The question: which of 16 crystals that contain potassium has a band gap of 2.64 eV, within 0.20 eV? The band gap is calculated with r2SCAN in Quantum ESPRESSO, one candidate at a time. The crystal structures were relaxed beforehand with PBEsol. Each candidate's mean atomic mass is known in advance, as follows:

```
candidate         structure  mean atomic mass (u)
K2PdBr3Cl              Amm2                 65.68
KNbO3                   R3m                 36.00
KZnF3      cubic perovskite                 32.29
K2Hg7                 P-3m1                164.70
RbK5Cl6                C2/m                 41.14
CsKH2F4                I422                 31.25
KO                    P-62m                 27.55
KHg                     P-1                119.84
K2PdBrCl3              Amm2                 52.98
K2ZnCdO3               P2_1                 43.43
KNa2Cl3                Immm                 31.90
K4AgAuP2               C2/m                 65.40
K2PdC2                P-3m1                 41.73
KLaHf2O6               Amm2                 63.10
K2CaC2O6               R-3m                 21.66
KLaTi2O6             P4/mmm                 36.97
```

Earlier results for crystals that contain potassium show a trend. Those with a higher mean atomic mass mostly have a smaller band gap. We use this to guide the choice. We start with K2ZnCdO3. The result is 1.42 eV. The last result is too low. So the next candidate has a lower mean atomic mass: K2CaC2O6, at 21.66 u. It gives 5.09 eV. Drawing a straight line through the last two results gives about 36.19 u for the mean atomic mass. Of those left, KNbO3 (36.00 u) is nearest: 2.59 eV. That crystal meets the target of 2.64 eV. The search ends after three runs.